### Tuning the maximum zone-centre phonon frequency without LO shift of ZnHgI4 (P-4m2) through the biaxial strain in the (001) plane

Here the task is to find which biaxial strain in the (001) plane gives ZnHgI4 (P-4m2) a maximum zone-centre phonon frequency without LO shift of 193 cm⁻¹, within 1 cm⁻¹, and PBE+D3(BJ) calculations in GPAW do the work. What we have to work with is a fixed set of settings, namely -2.4, -1.2, 0, +1.2 and +2.4 %.

We start at 0 %, which gives 198 cm⁻¹. Too high, but one run alone doesn't show the direction, so we try −1.2 % next and get 202 cm⁻¹. The linear estimate from the last two runs is about +1.5 %. We take +1.2 %, as close as we can get, which gives 193 cm⁻¹. This lands close enough to 193 cm⁻¹, so we are done after three runs.